For 14 crystals that contain hafnium, the bulk modulus is computed candidate by candidate with SevenNet-0 in SevenNet until one reaches 131.0 GPa within 3.0 GPa. From earlier calculations, the candidates have the following volumes per atom:

| candidate | volume per atom (Å³) |
|---|---|
| Zr3HfS8 (P-4m2) | 20.697 |
| BaHf2SnO6 (Pmm2) | 14.764 |
| BaHfSnPbO6 (P4/mmm) | 14.500 |
| HfZn2GeO6 (R3) | 10.847 |
| Ba3Hf2TaO9 (P4/mmm) | 14.622 |
| Hf2GeN4 (Pm) | 14.921 |
| Hf2TiVSi4 (Pm) | 15.799 |
| Mg4HfTiO8 (P222_1) | 11.522 |
| Hf4CN3 (Pm-3m) | 11.882 |
| Sc4ZrHfO10 (Amm2) | 13.839 |
| HfZnO3 (R3c) | 11.830 |
| HfTiC (R3m) | 15.210 |
| Sr2HfTiO6 (Amm2) | 13.454 |
| Hf5As5O2 (C2/m) | 17.657 |

Among crystals that contain hafnium, previous calculations indicate that those with a larger volume per atom mostly have a lower bulk modulus, which is used to select the next candidate.

Starting with HfZnO3, the bulk modulus is 181.9 GPa.

This is above the target, so the next candidate has a larger volume per atom: HfTiC, with a volume per atom of 15.210 Å³. It gives 126.2 GPa.

The last two points, taken as linear, give a volume per atom of about 14.919 Å³ for the target. The nearest remaining candidate, Hf2GeN4 with 14.921 Å³, gives 125.8 GPa.

The result for Hf2GeN4 moved away from the target, contrary to the rule of thumb, indicating that volume per atom is not the only factor. Since the value falls short of the target, the search moves to a smaller volume per atom and takes Ba3Hf2TaO9 (14.622 Å³). Its result is 160.7 GPa.

Since the result is too high, the next candidate has a larger volume per atom. BaHf2SnO6, with 14.764 Å³, gives 131.1 GPa.

With this result, the crystal matching the target of 131.0 GPa is found.